## Determination of the pressure that sets the density of SrSnPb2 (P4/mmm)

Calculations with PBEsol in VASP determine which pressure brings the density of SrSnPb2 (P4/mmm) to 8.802 g/cm³, within 0.010 g/cm³. For this search, runs are limited to 0, 0.5, 1 and 1.5 GPa.

At 1 GPa, the first calculation yields 9.005 g/cm³.

So far the result is too high. It is known that pressure raises the density. The next setting is therefore 0 GPa, and it yields 8.806 g/cm³.

This meets the target of 8.802 g/cm³ within the tolerance, and the search is complete after two runs.